Problem: find the biaxial strain in the (0001) plane at which the density of Ga4C3 (R-3m) reaches 6.23 g/cm³ within 0.02 g/cm³. The density is calculated with PBEsol in the unnamed code. The set of permitted settings is restricted to -1.6, -0.8, 0, +0.8 and +1.6 %.

The first run, at +0.8 %, gives 6.02 g/cm³. The current result is too low, and stretching a crystal usually lowers its density. The search therefore moves to 0 %. Result: 6.10 g/cm³. The linear estimate based on the last two runs is −1.30 %. At −1.6 %, the nearest setting available, the result is 6.26 g/cm³. The results at −1.6 % and 0 % lie on either side of the target. A run at −0.8 %, between them, gives 6.18 g/cm³. Between the neighbouring settings −1.6 % and −0.8 % the result passes 6.23 g/cm³, yet both results lie outside the tolerance. The best available setting is −1.6 %, giving 6.26 g/cm³. A linear estimate puts the target at roughly −1.30 %.